Finding the strain along [100] under uniaxial stress that gives ZrHfCo4Si4 (C2/m) a chosen volume per atom

I want to find the strain along [100] under uniaxial stress at which ZrHfCo4Si4 (C2/m) has a volume per atom of 13.483 Å³, within 0.004 Å³. For this I use SevenNet-0 in SevenNet. Runs are possible at -3, -2, -1 and 0 %, and at no other settings.

To start, I take −1 % and get 13.455 Å³.

So far the result is too low, and I know that stretching a crystal usually gives it more volume. That points me to 0 %. It gives 13.485 Å³.

The result lies within the tolerance of the target, so I am done after two runs.